Strain along [001] under uniaxial stress as a means to set the minimum direct gap of Sr2NbAlO6 (P4/mmm)

We determine, with PBEsol in Quantum ESPRESSO 7.5, the strain along [001] under uniaxial stress at which Sr2NbAlO6 (P4/mmm) attains a minimum direct gap of 1.105 eV to within 0.008 eV. Calculations are available only at -2, -1, 0, +1 and +2 %.

A first calculation at 0 % yields 1.149 eV. A second point is needed, as the value is too high and its trend unknown. At −1 %, it is 1.108 eV. With this result within tolerance, the search for 1.105 eV ends.